**Finding the pressure that gives In2TeS (Ima2) the right density**

Calculations with PET-OMat-S in UPET 0.3.1 are used to track down the pressure at which the density of In2TeS (Ima2) comes to 5.92 g/cm³, allowing a margin of 0.04 g/cm³. Runs are available at 0, 1, 2, 3 and 4 GPa and at no other settings.

A first calculation at 0 GPa yields 5.27 g/cm³.

It is known that pressure raises the density. Since the value found so far is too low, the search shifts accordingly to 2 GPa, where the result is 5.74 g/cm³.

On a linear estimate, the target lies at about 2.8 GPa. The nearest setting that can be used is 3 GPa, and it gives 5.93 g/cm³.

With that, the target of 5.92 g/cm³ is met within the tolerance, and three runs turned out to be enough.

Here is the full set of runs, in the order in which they were performed.

| pressure (GPa) | density (g/cm³) |
|---|---|
| 0 | 5.27 |
| 2 | 5.74 |
| 3 | 5.93 |